The aim is to find the share of Se replaced by S at which the density of SnSe (rock salt) reaches 5.4 g/cm³, within 0.1 g/cm³. This is determined by a series of PBEsol calculations in VASP 6.6.1. Within this study, a crystal can be evaluated at 0, 25, 50, 75 and 100 % only.

At 50 %, the initial calculation yields 5.8 g/cm³. As the result exceeds the target and its dependence on the setting is not yet known, a second point is taken at 100 %, which gives 5.3 g/cm³. This is within the tolerance around the target, and no further runs are needed. The search required two runs in total. Exactly 5.4 g/cm³ would, by interpolation between the runs, correspond to a setting of about 90.0 %.